## Screening silicon vacancies in crystals that contain oxygen for a given defect formation energy

The aim is to find which of 8 silicon vacancies in crystals that contain oxygen has a defect formation energy of 13.3 eV, within 0.1 eV. The defect formation energy is calculated for one candidate at a time with PET-OMat-S+D3(BJ) in UPET. From earlier calculations, the outward shift of the neighbours of each candidate is known. The values are given in the following table.

```
candidate,crystal structure,defect,mean outward shift of neighbours (Å)
NaAlSi2O6,C2/c,"Si vacancy, cell of 39 atoms",0.064
LaNbSi2O8,I-4m2,"Si vacancy (site 1 of 2), cell of 35 atoms",0.398
SiGe3O8,P2/m,"Si vacancy, cell of 47 atoms",0.156
SiO2,Fddd,"Si vacancy, cell of 35 atoms",-0.171
ZrHfSi2O8,I-4,"Si vacancy (site 1 of 2), cell of 23 atoms",0.174
SnSiO4,Cmmm,"Si vacancy, cell of 23 atoms",0.197
TiSiO4,Cmmm,"Si vacancy, −2% biaxial strain in the (001) plane, cell of 23 atoms",0.225
ScInSi2O7,C2,"Si vacancy, cell of 32 atoms",0.304
```

The choice was guided by earlier results for silicon vacancies in crystals that contain oxygen, in which a larger outward shift of the neighbours mostly comes with a lower defect formation energy.

The search begins with the Si vacancy in TiSiO4, which gives 13.0 eV.

Because the result is too low, the Si vacancy in SnSiO4 is calculated next, as its outward shift of the neighbours of 0.197 Å is smaller. It gives 13.3 eV.

The result matches the target of 13.3 eV, so this is the crystal sought. The search took two runs.